We ask at which pressure the isotopically pure lattice thermal conductivity at 300 K of GaAlAs2 (P-4m2) reaches 35.89 W/(m K), within 0.20 W/(m K), and answer this with calculations using PET-OMat-S in UPET 0.3.1. Runs are available at 0, 1, 2 and 3 GPa and at no other settings.

Starting at 0 GPa, we find 34.41 W/(m K). The initial run, at the extreme setting, undershoots. Since nothing lies further out, the search continues inward with 2 GPa, which returns 36.91 W/(m K). A straight line through the last two runs reaches the target at about 1.2 GPa. The nearest available setting is 1 GPa, and it gives 35.88 W/(m K). This meets the target of 35.89 W/(m K) within the tolerance, so no further runs are needed.